# Screening crystals of four elements for a required band gap

This search covers 17 crystals of four elements. The goal is a band gap of 1.32 eV within 0.10 eV, and candidates are calculated one after another using PBEsol in GPAW.

Earlier calculations give the following values of formation energy for the candidates:

\begin{tabular}{lrr}
\hline
candidate & structure & formation energy (eV/atom) \\
\hline
HfTi2CN2 & C2/c & -1.589 \\
Zr2TiPb3O9 & P3m1 & -2.477 \\
VNiSiGe & Pm & -0.269 \\
Sr2HfTiO6 & P4mm & -3.295 \\
Cs2AgSbBr6 & Fm-3m & -1.226 \\
TaV2PO10 & P4 & -2.215 \\
Pb8Te4SeS3 & R-3m & -0.442 \\
K3TaNb2O9 & P4/mmm & -2.648 \\
Al2Ag2Se3S & C2 & -0.613 \\
TaReMoP3 & P-6 & -0.689 \\
LiGaSeS & P2/m & -0.849 \\
MnCoRu2Ge2 & P3m1 & -0.225 \\
GaCuTeS & Amm2 & -0.321 \\
MnNiRhPb & F-43m & 0.086 \\
Ba3Al2SnO8 & Cm & -2.550 \\
ZrSiGeN4 & Cm & -0.707 \\
ZrGeSnC & Pmm2 & 0.309 \\
\hline
\end{tabular}

Among crystals of four elements, a higher formation energy has mostly gone with a smaller band gap in earlier results, and this guides which candidate to try next. The first candidate is Sr2HfTiO6, and its band gap comes out at 2.60 eV. To bring the value down toward the target, we try a higher formation energy. HfTi2CN2, at −1.589 eV/atom, gives 0.00 eV. The last two results, joined by a straight line, indicate a formation energy of about −2.455 eV/atom. The next candidate is therefore Zr2TiPb3O9, whose formation energy of −2.477 eV/atom is closest, and the calculation gives 2.76 eV. According to a straight line through the two most recent results, the target corresponds to a formation energy of about −2.014 eV/atom. The candidate closest to this value is TaV2PO10, with −2.215 eV/atom, and it produces 1.27 eV. This crystal falls within the tolerance of the target, so the search ends with it.